### Target work function: a search over films that contain osmium

Which of 9 films that contain osmium has a work function of 4.7 eV, within 0.1 eV? We compute the work function one candidate at a time with PBEsol in VASP 6.6.1.

The table lists the mean nearest-neighbour distance of each candidate, taken from earlier calculations.

| candidate | crystal structure | film | mean nearest-neighbour distance (Å) |
|---|---|---|---|
| VBeOs4Si2(110) | – | 8 Å, V at the surface | 2.46 |
| YOs2(10-10) | P6_3/mmc | 9.1 Å | 2.66 |
| BeCdOs4Si2(110) | – | 8 Å, Cd at the surface | 2.47 |
| OsSbS(001) | P2_1/c | 8.7 Å | 2.37 |
| LuOs2Si2(100) | I4/mmm | 4.1 Å | 2.51 |
| HfOs(110) | CsCl type | 4.6 Å | 2.65 |
| Os3Sb4As2(100) | – | 9 Å, As at the surface | 2.48 |
| LuYAgOs(110) | F-43m | 4.8 Å | 2.73 |
| LaOs2Si2(100) | I4/mmm | 4.2 Å | 2.53 |

Among films that contain osmium, a larger mean nearest-neighbour distance has mostly gone with a smaller work function in earlier results. The choice follows this.

1. We start with LaOs2Si2(100), which gives 4.2 eV.
2. Below the target, hence VBeOs4Si2(110) next, whose mean nearest-neighbour distance of 2.46 Å is smaller. Result: 4.9 eV.
3. A linear estimate from the last two results points to a mean nearest-neighbour distance near 2.48 Å, so we take Os3Sb4As2(100) (2.48 Å), the nearest remaining, and get 4.9 eV.
4. Above the target, hence LuOs2Si2(100) next, whose mean nearest-neighbour distance of 2.51 Å is larger. Result: 4.7 eV.

The target, 4.7 eV, is met within tolerance, so the search ends with this crystal after four runs.